We seek, among 12 crystals of space group Cm, one with a formation energy of −1.329 eV/atom (tolerance 0.040 eV/atom). Candidates are calculated one by one with PBEsol in VASP 6.6.1. Earlier calculations give the volume per atom of each candidate, listed below.

```
candidate     volume per atom (Å³)
Al5GaP3N3                    14.81
TiTaNb2Al8                   15.80
Cd7HgTe8                     34.28
ScAl2InN4                    12.58
Al2Ga2SbAs2P                 23.60
ZrTaNb5N7                    10.71
Nb2V2N5                      10.06
Pd8Si7Ge                     14.70
Ir2WMoO10                    12.99
Zn3Cd5Se4S4                  24.24
Al5GaAs2P4                   21.20
Hg2PbTe2Se                   32.45
```

We are guided by earlier results for crystals of space group Cm: where the volume per atom is larger, the formation energy is mostly higher as well.

The calculation for Hg2PbTe2Se, taken first, gives −0.195 eV/atom. Above target, so the next candidate has a smaller volume per atom. This is ZrTaNb5N7, at 10.71 Å³, giving −1.316 eV/atom. We have found the crystal matching −1.329 eV/atom, after two runs.